In this part we want to find the biaxial strain in the (001) plane at which the basal-plane lattice thermal conductivity at 300 K of AlInAs2 (P-4m2) reaches 21.15 W/(m K), within 0.20 W/(m K). To answer this we ran calculations with PBEsol in VASP 6.6.1. Our choice was restricted to the settings we could actually run, which were -3.6, -2.4, -1.2 and 0 %.

The first run, at 0 %, gives 22.04 W/(m K).

The value from the first run, at the extreme setting, was too high. With only one direction left to go, we moved on to -1.2 %. This run gave 21.22 W/(m K). This meets the target of 21.15 W/(m K) within the tolerance, which ends the search.